### Pressure required for a target density of PdPtGe2 (Pmn2_1)

At which pressure does the density of PdPtGe2 (Pmn2_1) reach 11.474 g/cm³, within 0.030 g/cm³? Calculations with PBE in SIESTA answer this. Runs can be performed at 0, 2.5, 5 and 7.5 GPa and at no other setting.

Starting at 2.5 GPa gives 11.127 g/cm³.

With the value too low and given that pressure raises the density, the next run uses 5 GPa. It gives 11.309 g/cm³.

A straight line through the last two runs reaches the target at about 7.3 GPa. The nearest available setting, 7.5 GPa, gives 11.495 g/cm³.

The result is within the tolerance, so the search stops here, after three runs.

The following table collects each run described, in chronological order.

| pressure (GPa) | density (g/cm³) |
|---|---|
| 2.5 | 11.127 |
| 5 | 11.309 |
| 7.5 | 11.495 |